**Crystals that contain aluminium screened by volume per atom**

Starting from 13 crystals that contain aluminium, candidates were calculated one by one with PBE in VASP 6.6.1 to find one with a volume per atom of 17.57 Å³, within 0.50 Å³.

The mean atomic mass of every candidate was already known and is listed below.

```
candidate            mean atomic mass (u)
Al2HCl (R-3m)                       22.61
Al5GaAs6 (P31m)                     54.51
Al5GaAs6 (Pmm2)                     54.51
LiAl4O (P4/mmm)                     21.81
TiAl5 (P6/mmm)                      30.46
AlGa2 (P-6m2)                       55.48
Al4B3P (Cmmm)                       21.42
Al4Co (P-6m2)                       33.37
Al5Cl (P4/mmm)                      28.39
Al3Sb2P (Cmmm)                      59.24
Sr2AlPtC6N6 (Fm-3m)                 34.59
Al3N2 (R-3m)                        21.79
YAl3N4 (I-42m)                      28.23
```

Among crystals that contain aluminium, a higher mean atomic mass mostly went with a larger volume per atom in earlier results, and the search made use of this. Al3Sb2P was taken as the first candidate. Its volume per atom was 20.94 Å³. Being too high, this pointed to a crystal with a lower mean atomic mass. The choice was Al5GaAs6 (P31m), with 54.51 u, and it gave 23.58 Å³. The result for Al5GaAs6 (P31m) moved away from the target, against the rule of thumb, so the mean atomic mass was not all that mattered. The search continued. Being too high, this pointed to a crystal with a lower mean atomic mass. The choice was Sr2AlPtC6N6, with 34.59 u, and it gave 19.66 Å³. The straight line through the two latest results met the target at a mean atomic mass of about 23.97 u, and Al2HCl, at 22.61 u, was the nearest candidate left. It gave 15.19 Å³. A straight line through the last two results put the target at a mean atomic mass of about 28.99 u. Of the crystals left, Al5Cl came nearest (28.39 u), and it gave 17.69 Å³. The search ended here, since this crystal was the one being looked for.